### Finding the share of Al replaced by Ga that gives LiAlO2 (R3m) the wanted lattice parameter c

We look for the share of Al replaced by Ga that gives LiAlO2 (R3m) a lattice parameter c of 15.51 Å, within 0.01 Å, using PBEsol calculations in the unnamed code. For this exercise, the available settings are limited to 0, 33.3, 66.7 and 100 %.

At 0 %, the first run gives 15.33 Å.

Since the starting setting was an extreme one and its result came out too low, the search can only move in one direction. Trying 66.7 % gives 15.51 Å.

Since this is within the tolerance, no further runs are needed. In total the search took two runs.